Calculations with r2SCAN+D3(BJ), run in VASP 6.6.1, were used to find the share of S replaced by Se that brings the lattice parameter c of ZrTaW2S8 (Pmm2) to 5.76 Å, allowing a deviation of 0.01 Å. Calculations for this entry are available only at 0, 12.5, 62.5, 75 and 100 %.

A first calculation at 75 % returns 5.91 Å. The value is too high so far, and with a single data point the direction is not yet known. The second run, at 12.5 %, comes out at 5.78 Å. Taking a straight line through the previous two runs, the target falls at about 3 %, and the closest setting that can be used, 0 %, produces 5.76 Å. This meets the target of 5.76 Å within the tolerance, and the search is complete.